We want to find, among 10 crystals of space group Fmmm, one with a Fermi velocity of 4.68 ×10⁵ m/s (within 0.10 ×10⁵ m/s). Each candidate is calculated in turn using PBEsol in Quantum ESPRESSO. The table below lists the mean atomic mass of each candidate, which is known in advance.

| candidate | mean atomic mass (u) |
|---|---|
| Ta2Mo | 152.6 |
| ReMo2 | 126.0 |
| TiW2 | 138.5 |
| TaMo2 | 124.3 |
| TiMo2 | 79.9 |
| Ta2F | 127.0 |
| CoW2 | 142.2 |
| Mn2Cr | 54.0 |
| TaW2 | 182.9 |
| ReW2 | 184.6 |

In crystals of space group Fmmm, the mean atomic mass and Fermi velocity have tended to move together in earlier results: a higher mean atomic mass mostly means a higher Fermi velocity. That guides the search.

For the first calculation I took Ta2Mo. The result is 5.86 ×10⁵ m/s.

The value is above the target. A crystal with a lower mean atomic mass is needed, so I took TaMo2 (mean atomic mass of 124.3 u), and it gives 7.81 ×10⁵ m/s.

The rule of thumb fails for TaMo2, whose result is further off. The mean atomic mass is only part of the picture, so the search continues. Since the result is too high, I moved to a crystal with a lower mean atomic mass, namely Mn2Cr (54.0 u), which gives 2.70 ×10⁵ m/s.

From a straight line through the two most recent results, the target should sit at a mean atomic mass of about 81.2 u. The best match left is TiMo2 at 79.9 u, giving 4.67 ×10⁵ m/s.

That is within tolerance, so this crystal is the answer to the search.